**Screening of crystals that contain indium for a chosen maximum zone-centre phonon frequency without LO shift**

Which of 11 crystals that contain indium reaches a maximum zone-centre phonon frequency without LO shift of 631.45 cm⁻¹? A deviation of up to 20.00 cm⁻¹ is accepted. The candidates are calculated one after the other, using r2SCAN+D3(BJ) in the unnamed plane-wave code.

The volume per atom of each candidate is known from earlier calculations. The values are listed below.

| candidate | volume per atom (Å³) |
|---|---|
| YSc2InN4 (I4/mmm) | 12.5 |
| InSbTeSe2 (R3m) | 27.9 |
| In4AsP3 (Cm) | 26.1 |
| GaInCu2O4 (P-3m1) | 12.1 |
| ScInN2 (Pmn2_1) | 14.8 |
| InS (P6_3/mmc) | 26.5 |
| InAs (zinc blende) | 28.1 |
| InTe (P-6m2) | 36.0 |
| InPSe2S2 (C2) | 26.0 |
| InSe (P6_3/mmc) | 29.7 |
| In2O3 (R-3c) | 12.7 |

Earlier results cover crystals that contain indium. Within this group, the maximum zone-centre phonon frequency without LO shift is mostly lower when the volume per atom is larger. This trend guides the next choice.

1. First, InSbTeSe2 is tried. Its maximum zone-centre phonon frequency without LO shift is 196.70 cm⁻¹.
2. The result falls short. The search moves to a smaller volume per atom. The candidate is GaInCu2O4, at 12.1 Å³. The result is 748.88 cm⁻¹.
3. A linear estimate from the last two results gives a volume per atom of about 15.5 Å³. The closest remaining candidate is ScInN2, with 14.8 Å³. Its result is 633.10 cm⁻¹.

This crystal is the one sought. The search ends after three runs.